The aim was to find the pressure at which the volume per atom of SnSeS (P3m1) reached 21.93 Å³, within 0.10 Å³. This was determined by calculations with PBE+D3(BJ) in VASP. Only the settings 0, 1, 2, 3 and 4 GPa were open to calculation.

The search began at 0 GPa, where the calculation gave 24.04 Å³.
1 GPa was tried next and gave 23.31 Å³. It had been chosen because the value was too high and because pressure lowers the volume per atom.
A straight line through the last two runs reached the target at about 2.9 GPa. The nearest available setting, 3 GPa, gave 22.30 Å³.
From the last two runs, a linear estimate placed the target at roughly 3.7 GPa. The nearest setting available was 4 GPa, which gave 21.91 Å³.
The target of 21.93 Å³ was thereby met within the tolerance, and the search ended after four runs.